Looking among crystals of 5 elements for a given effective hole mass

We want to find, among 12 crystals of 5 elements, a crystal whose effective hole mass is 1.108 mₑ, allowing 0.070 mₑ. The effective hole mass is calculated for one candidate after another with PBE in CP2K 2026.2. Before these calculations, the structures had been relaxed with a different method, LDA.

For each candidate the band gap is known from earlier calculations, and the values are as follows.

<table>
<tr><th>candidate</th><th>band gap (eV)</th></tr>
<tr><td>Sr2ZrHfS5O (Cm)</td><td>0.622</td></tr>
<tr><td>LaScAlBiO6 (R3)</td><td>2.853</td></tr>
<tr><td>Cs3RbWSeO6 (P3)</td><td>2.303</td></tr>
<tr><td>ZrHfTeSO2 (P2_1)</td><td>1.757</td></tr>
<tr><td>Cs2Rb2WSeO6 (P3)</td><td>2.254</td></tr>
<tr><td>MgZnCdHg3Te6 (P1)</td><td>0.323</td></tr>
<tr><td>CsRb3WSeO6 (P3)</td><td>2.482</td></tr>
<tr><td>LuY2ScTa4O16 (C2)</td><td>3.896</td></tr>
<tr><td>HfTiSiGeO8 (I-4m2)</td><td>2.960</td></tr>
<tr><td>SrTiSnPbO6 (I-4)</td><td>2.753</td></tr>
<tr><td>HfSiGeSnO8 (I-4m2)</td><td>2.552</td></tr>
<tr><td>ZrHf3Te2S2O4 (P1)</td><td>1.741</td></tr>
</table>

Among crystals of 5 elements, a larger band gap has mostly gone with a larger effective hole mass in earlier results. We use this to decide which candidate to try.

The first candidate is HfSiGeSnO8, and its effective hole mass comes out as 2.211 mₑ. The result exceeds the target. Next comes ZrHf3Te2S2O4, with a smaller band gap of 1.741 eV, and it gives 0.650 mₑ. A straight line through the last two results puts the target at a band gap of about 1.979 eV. Of the remaining candidates, ZrHfTeSO2 comes nearest (1.757 eV), and it gives 0.581 mₑ. With ZrHfTeSO2, the value went the wrong way despite the rule of thumb. Evidently the band gap is not the only factor, and the search goes on. Since the value is too low, we pick a candidate with a larger band gap. That is Cs3RbWSeO6, at 2.303 eV, which yields 1.097 mₑ. With this crystal the target of 1.108 mₑ is met, and the search ends after four runs.